One candidate at a time, the density of 11 crystals with the antifluorite structure is calculated with PET-OMAD-S in UPET until one comes to 5.275 g/cm³ within 0.300 g/cm³.

Listed below is the mean atomic mass of each candidate, known beforehand.

```
candidate,mean atomic mass (u)
K2Se,52.4
Zn2Si,52.9
Cu2Se,68.7
Na2O,20.7
Rb2Te,99.5
Cd2Si,84.3
Cd2Pt,140.0
In2Au,142.2
Ge2Sn,88.0
Cd2Cu,96.1
Na2Se,41.7
```

Earlier results suggest that, within crystals with the antifluorite structure, the density is mostly higher where the mean atomic mass is higher. This informs the next choice.

First comes Cd2Si. Its density is 6.521 g/cm³. The last result is too high, so a crystal with a lower mean atomic mass comes next: Cu2Se, at 68.7 u. It gives 7.327 g/cm³. Contrary to the rule of thumb, the result for Cu2Se moves away from the target, so the mean atomic mass is only a rough guide. The search continues. As the value is above the target, Na2Se is chosen next for its lower mean atomic mass of 41.7 u. It yields 2.660 g/cm³. A linear estimate from the last two results places the target near a mean atomic mass of 56.8 u. The closest remaining candidate is Zn2Si, at 52.9 u, which gives 5.364 g/cm³. Target met: Zn2Si gives 5.364 g/cm³, after four runs in all.